### Finding the biaxial strain in the (100) plane that gives Zn2CdTe3 (C222_1) a chosen band gap

For Zn2CdTe3 (C222_1), we look for the biaxial strain in the (100) plane at which the band gap comes to 0.75 eV, within 0.01 eV. Each run is a calculation with PBE in VASP. Calculations are available only at the following settings: 0, +0.75, +1.5 and +2.25 %.

The first run, at 0 %, gives 0.85 eV.

Since the first run already sat at one end of the range of settings and its value was too high, the remaining candidates all lie on one side of it. Of these, +1.5 % comes next, and it gives 0.75 eV. The result lies within the tolerance, so no further runs are needed.